Calculations with PBE in VASP are used to find out which strain along [100] under uniaxial stress brings the maximum zone-centre phonon frequency without LO shift of KNbO3 (Amm2) to 616.9 cm⁻¹, to within 3.0 cm⁻¹. Only a fixed set of settings is available for the runs, namely -2, -1, 0, +1 and +2 %.

The search starts at 0 %, where the result is 605.1 cm⁻¹.

The result lies below the target, but with only one run it is not clear which way to move. A second run at −2 % gives 634.8 cm⁻¹.

A linear estimate from the last two runs gives about −0.8 %. The next run is therefore made at −1 %, the nearest available setting, and gives 618.9 cm⁻¹.

This meets the target of 616.9 cm⁻¹ within the tolerance, and the search ends.